Which pressure gives CsBr (CsCl type) a Young's modulus of 46 GPa, to within 2 GPa? Runs with PBEsol in Quantum ESPRESSO 7.5 settle the question. For this task, you pick your runs from 0, 2, 4 and 8 GPa and from nothing else.

The search begins at 0 GPa, which gives 24 GPa. Since the first run sits at an end of the available range and falls short of the target, the search continues on the one side that is left. The next run uses 2 GPa and gives 36 GPa. From a linear estimate, the target lies at about 3.7 GPa. You run the nearest setting, 4 GPa, which gives 45 GPa. With this result the search is complete.